The target is a band gap of 3.08 eV for MgGeO3 (Pnma), within 0.01 eV. The setting to vary is the biaxial strain in the (001) plane. Each run uses LDA in Quantum ESPRESSO. The crystal structures were relaxed beforehand with PBEsol. We can run the calculation at -0.5, 0, +0.5 and +1 %, and at no other setting.

At -0.5 %, the first run yields 3.15 eV. An extreme setting was tried first. The value there is too high. Only one direction is left open. Setting +0.5 % is run next. It yields 3.02 eV. The linear estimate from the last two runs is about +0.04 %. We run the nearest setting, 0 %. The result is 3.08 eV. That lies within the tolerance. The search took three runs.